## Locating a crystal with a chosen Young's modulus among crystals that contain niobium

We searched 8 crystals that contain niobium for a Young's modulus of 415.3 GPa (within 10.0 GPa). The Young's modulus of each candidate was computed in turn with r2SCAN in the unnamed code. We start from the volume per atom values of the candidates, which earlier calculations have already provided.

| candidate | structure | volume per atom (Å³) |
|---|---|---|
| NbN | WC type | 10.9 |
| TaNbBi2 | Imm2 | 22.9 |
| Nb3Ni | Pm-3n | 16.3 |
| TaNbN2 | Pc | 10.8 |
| Ta2NbSiC4 | P3m1 | 13.1 |
| TiNbCN | P3m1 | 10.7 |
| TaNbW2 | Cmm2 | 16.8 |
| HfNb2CN2 | P-3m1 | 11.3 |

Earlier work on crystals that contain niobium shows that their volume per atom and Young's modulus mostly move in opposite directions: a larger volume per atom tends to mean a lower Young's modulus. This informs our choice. The search starts with TaNbBi2, which gives 115.2 GPa. Since the value is too low, the next candidate should have a smaller volume per atom. We chose Nb3Ni, with 16.3 Å³, and found 220.6 GPa. Being below the target, this calls for a candidate with a smaller volume per atom. HfNb2CN2, at 11.3 Å³, gives 419.3 GPa. This is close enough to 415.3 GPa to satisfy the tolerance, and we take this crystal as the result.